We wish to know the biaxial strain in the (0001) plane at which the density of Sr2TaBiO6 (R-3) comes to 7.213 g/cm³, give or take 0.010 g/cm³. Calculations with optB88-vdW, carried out in CP2K, will settle the question. The calculations can be carried out only at the following settings: 0, +1, +2 and +3 %.

At 0 % the calculation gives 7.295 g/cm³. It is known that stretching a crystal usually lowers its density. With the present result too high, that points us towards +1 %, and the calculation there gives 7.207 g/cm³. This is within the tolerance, so the search stops here. Interpolated between the runs, the setting for exactly 7.213 g/cm³ comes out at about +0.93 %.